**Which of the crystals of space group Pm that contain phosphorus has the required shear modulus**

Which of 9 crystals of space group Pm that contain phosphorus has a shear modulus of 36.1 GPa, within 0.9 GPa? We calculated the shear modulus for one candidate at a time with PET-OMAD-S in UPET 0.3.1. The table gives the volume per atom of each candidate, taken from earlier calculations.

```
candidate	volume per atom (Å³)
Sc4Ga3PN8	12.333
Ga3In5Sb5P3	28.632
Al2GaBP2N2	13.207
Al2Ga2InAs3P2	22.755
Al2Ga2P3N	17.773
AlIn3As3P	26.050
Al7InSb3As2P3	24.631
Al2GaIn2As3P2	23.812
AlGa3SbAs2P	23.415
```

The choice is guided by earlier results for crystals of space group Pm that contain phosphorus: in these, a larger volume per atom usually comes with a lower shear modulus.

We began with Sc4Ga3PN8, which gives 49.7 GPa. That is too high, so next is a crystal with a larger volume per atom: Al2Ga2P3N, at 17.773 Å³. It gives 48.6 GPa. The value is too high, so the next candidate, AlGa3SbAs2P, has a larger volume per atom (23.415 Å³). It yields 34.5 GPa. A linear estimate from the last two points suggests a volume per atom near 22.775 Å³. The closest remaining candidate is Al2Ga2InAs3P2, at 22.755 Å³, giving 35.8 GPa. That identifies the crystal sought, and no further candidates are needed.